We look for the pressure at which Si5GeC4 (P3m1) has a lattice parameter c of 13.93 Å. A result within 0.03 Å of this counts as a match. All runs use MACE-MPA-0 in MACE 0.3.16. The settings available to us are limited to 0, 8, 12 and 16 GPa, so the search has to stay within these values.

The first run, at 8 GPa, gives 14.11 Å. The value so far is too high. We know that pressure usually shortens the lattice parameters, so the next setting should lie on the side this points to. We try 12 GPa, which gives 14.01 Å. A straight line through the last two runs reaches the target at about 15.2 GPa. The nearest setting available is 16 GPa, and it gives 13.93 Å. This is close enough to the target of 13.93 Å, so the search ends after three runs.